For GaInO3 (I4/mcm), the pressure is varied until the lattice parameter a equals 5.35 Å within 0.01 Å. All runs use PBEsol in VASP. Calculations are possible at 0, 2.5, 5 and 7.5 GPa and at no other setting.

First, 2.5 GPa is tried, giving 5.40 Å.

The value so far is too high. Since pressure usually shortens the lattice parameters, 5 GPa was run next. It gave 5.36 Å. This result lies within the tolerance, so no further runs are needed. Total: two runs.